Which share of In replaced by Ga gives Al2In3Sb5 (Imm2) the wanted lattice parameter b

The lattice parameter b of Al2In3Sb5 (Imm2) was to be brought to 22.8262 Å, within 0.0400 Å, by choosing the share of In replaced by Ga. Each run used PBE in VASP. Runs were possible only at 0, 33.3, 66.7 and 100 %.

At 100 %, the first run gave 21.9983 Å.

The search opened at an extreme setting. The value there was under the target, so the next run moved inward to 66.7 %, which yielded 22.2887 Å.

The last two results, joined by a straight line, pointed to about 5 %. The nearest setting was 0 %, which gave 22.8429 Å.

As this lay within the tolerance, the search stopped here, having used three runs.